Target: lattice parameter b of ZnGeP2 (P-4m2) equal to 5.374 Å ± 0.006 Å, varying the share of Ge replaced by Si. Method: PBEsol, run in VASP. The set of permitted settings is restricted to 0, 33.3, 66.7 and 100 %.

Run 1: at 66.7 %, result 5.290 Å. The value is below the target. To find which way the setting must move, a second run is made at 100 %, which gives 5.250 Å. The last step went the wrong way, so the next run is at 33.3 %, on the other side. It gives 5.331 Å. The previous step did not go far enough, so the setting is moved on in the same direction, to 0 %. This gives 5.372 Å. The deviation from 5.374 Å is within the tolerance. The search is complete after four runs.